### Tuning the density of SiGe (P2_1/m) by biaxial strain in the (001) plane

The target is a density of 3.86 g/cm³ for SiGe (P2_1/m), with a tolerance of 0.01 g/cm³. We vary the biaxial strain in the (001) plane and compute each setting with PBEsol in the unnamed code. Runs are possible only at -2, -1, 0, +1 and +2 %, and the search therefore stays within this set.

At 0 %, the first calculation yields 3.93 g/cm³.

So far the value is too high. We know that stretching a crystal usually lowers its density. The next run therefore uses +2 % and returns 3.81 g/cm³.

From a linear estimate through the last two points, the target lies at about +1.2 %. At the nearest setting, +1 %, we find 3.87 g/cm³.

The result meets the target of 3.86 g/cm³ within the tolerance, so the search stops here.

The table below lists all runs described above, in the order in which we make them.

<table>
<tr><th>strain (%)</th><th>density (g/cm³)</th></tr>
<tr><td>0</td><td>3.93</td></tr>
<tr><td>2</td><td>3.81</td></tr>
<tr><td>1</td><td>3.87</td></tr>
</table>